**In2Au (antifluorite): search over strain along [110] under uniaxial stress for a target product of resistivity and mean free path**

I want to find the strain along [110] under uniaxial stress at which the product of resistivity and mean free path of In2Au (antifluorite) reaches 11.143 ×10⁻¹⁶ Ω m², within 0.020 ×10⁻¹⁶ Ω m², using PBEsol calculations in Quantum ESPRESSO 7.5. Runs are possible at -2, -1, 0, +1 and +2 % and at no other setting.

Starting at +1 %, I get 11.092 ×10⁻¹⁶ Ω m².

Too low. With a single point I cannot tell the direction, so I tried +2 % as well and got 11.179 ×10⁻¹⁶ Ω m². Neither +1 % nor +2 % gets within tolerance of the target, although 11.143 ×10⁻¹⁶ Ω m² lies between their results and they are adjacent settings. I note +2 % as the closest, with 11.179 ×10⁻¹⁶ Ω m². A straight line through both results crosses 11.143 ×10⁻¹⁶ Ω m² at about +1.6 %.